This search targets a band gap of 5.331 eV, within 0.007 eV, for AlAsO3 (R3m), varying the pressure. All runs use HSE06@PBE in GPAW 26.7.0. The crystal structures had been relaxed beforehand with PBE. Calculations are available only at the following settings: 0, 1.5, 3, 4.5 and 6 GPa.

At 0 GPa, the first run yields 5.473 eV.

The first run used the extreme setting at one end of the available range, and its value was already too high. Only settings on one side of it could therefore bring the value down, and the next run used 3 GPa, which gave 5.392 eV.

The result approached the target without reaching it. The next run, at 4.5 GPa, continues in that direction and gives 5.353 eV.

From a straight line through the two latest runs, the target lies at about 5.3 GPa. The nearest setting available is 6 GPa. It gives 5.316 eV.

The search ends without a match. The settings 4.5 GPa and 6 GPa are adjacent, and their results bracket the target of 5.331 eV, yet both fall outside the tolerance. The closest result, 5.316 eV, belongs to 6 GPa. A straight line between the two results meets the target at approximately 5.4 GPa.

For reference, the runs are tabulated below in the order in which they were made.

```
pressure (GPa)	band gap (eV)
0	5.473
3	5.392
4.5	5.353
6	5.316
```